At which biaxial strain in the (100) plane does Sn2Sb2Te3S2 (Cm) have a volume per atom of 30.08 Å³? Tolerance 0.10 Å³. Runs use r2SCAN in VASP. Settings are limited to -4.5, -3, -1.5 and 0 %. Other values cannot be run.

Run 1, at 0 %, gives 31.85 Å³. So far the value is too high. We know that stretching a crystal usually gives it more volume. That points to -1.5 %, which gives 30.93 Å³.

By a straight line through the last two points, the target lies at about -2.9 %. The run at -3 %, the closest setting available, gives 30.14 Å³. Close enough to 30.08 Å³. Search done after three runs.